## Choice of pressure to reach a specified density for TaV2 (cubic Laves)

The question addressed here is which pressure gives TaV2 (cubic Laves) a density of 10.60 g/cm³, to within 0.01 g/cm³. Runs are carried out with r2SCAN in the unnamed plane-wave code. Calculations can be run only at the following settings: 0, 2, 4 and 6 GPa.

Run one is made at 6 GPa and gives 10.79 g/cm³.

It is known that pressure raises the density. With the present value too high, the search therefore moves to 4 GPa, which returns 10.69 g/cm³.

Fitting a straight line to the last two results puts the target at roughly 2.2 GPa. The closest setting that can be used is 2 GPa, and it gives 10.60 g/cm³.

This is within tolerance of the target, so the search ends here.